Target minimum direct gap among crystals of space group P3m1

Goal: a minimum direct gap of 0.61 eV, within 0.10 eV, among 14 crystals of space group P3m1. One candidate per run, calculated with PBEsol in VASP 6.6.1. The following mean nearest-neighbour distances come from earlier calculations on the candidates.

| candidate | mean nearest-neighbour distance (Å) |
|---|---|
| Pb6Te3Se2S | 2.9174 |
| Mg6Cd2Se3S5 | 2.4825 |
| BaGaSiH | 2.1236 |
| Al5In3Sb8 | 2.7041 |
| Zn5CdSe2S4 | 2.3498 |
| AlGaIn6N8 | 2.0059 |
| Al5Ga5C6N2 | 1.9461 |
| Mg4SiSnO8 | 1.8632 |
| BePbS2 | 2.2896 |
| AlGaBN3 | 1.7335 |
| Zn3Cd2HgS6 | 2.3970 |
| Mg5Hg3SeS7 | 2.4760 |
| Zn5PbTe5Se | 2.6231 |
| ScGaAsP | 2.4330 |

Within crystals of space group P3m1, candidates with a larger mean nearest-neighbour distance have mostly shown a smaller minimum direct gap in earlier results, which directs the selection.

The first candidate is Mg4SiSnO8, with a minimum direct gap of 2.93 eV. The result lies above the target, so the search moves to a larger mean nearest-neighbour distance. Al5In3Sb8, at 2.7041 Å, gives 0.29 eV. The linear estimate from the last two results is a mean nearest-neighbour distance of about 2.6022 Å. The closest candidate left is Zn5PbTe5Se, at 2.6231 Å, which gives 0.19 eV. Against the rule of thumb, Zn5PbTe5Se moved the result away from the target. Mean nearest-neighbour distance alone does not decide, and the search goes on. To raise the result, Mg5Hg3SeS7 is tried, with a smaller mean nearest-neighbour distance of 2.4760 Å. It gives 0.61 eV. Mg5Hg3SeS7 gives 0.61 eV, which meets the target of 0.61 eV. The search took four runs.